Using PBE in VASP 6.6.1, we search for the strain along [11-20] under uniaxial stress that gives V4CN3 (P3m1) a volume per atom of 10.861 Å³, within 0.004 Å³. Calculations were possible only at -2.25, -1.5, -0.75 and 0 %.

We start at 0 %, which gives 10.946 Å³.

The value so far is too high. Since stretching a crystal usually gives it more volume, the next setting should lie on the side that corrects this, so we try −1.5 %, which gives 10.893 Å³.

Drawing a straight line through the last two results, we expect the target at about −2.41 %. The nearest setting we can use is −2.25 %. It gives 10.862 Å³.

With this result inside the tolerance, we can stop the search.